To find the thickness of a film with (010) faces giving Ba3P4 (Fdd2) a minimum direct gap of 0.801 eV (tolerance 0.040 eV), a series of r2SCAN calculations was carried out in the unnamed plane-wave code. Runs can be carried out at 4.6, 9.2, 13.8 and 18.3 Å, and nowhere in between.

Starting at 18.3 Å, the result is 0.618 eV.
A value below the target from the first run, taken at an end of the range, leaves only one direction open. Next in that direction is 9.2 Å, with a result of 0.807 eV.
This meets the target within the tolerance, so the search is complete after two runs.